A wanted minimum direct gap among crystals that contain aluminium

For 13 crystals that contain aluminium, a minimum direct gap of 0.39 eV is sought, within 0.05 eV. One candidate at a time is calculated, using WC in GPAW. A separate method, HSE06, was used earlier to relax the structures.

The mean atomic mass is already known for each candidate. It is listed below.

```
candidate,structure,mean atomic mass (u)
InAlSb2,P3m1,96
AlGa3Ag4S8,C2,58
InAlN2,P3m1,42
AlGa3Ag4Te8,C2,106
AlSiP3,Pnma,30
AlAgO2,P6_3/mmc,42
AlBPN,P3m1,21
Al2BAs3,Imm2,48
AlInP2,P3m1,51
AlCuTe2,I-42d,86
GaAlAs2,I-42d,62
AlInP2,I-42d,51
Al2Ag2TeSe3,C2,79
```

The choice is guided by earlier results for crystals that contain aluminium. In these, a higher mean atomic mass mostly went with a smaller minimum direct gap.

1. A first calculation is made for AlAgO2. It gives 2.58 eV.
2. The value is too high. The next candidate, AlGa3Ag4Te8, has a higher mean atomic mass (106 u). For it, 0.39 eV is obtained.

This is the crystal that was looked for, and the search ends.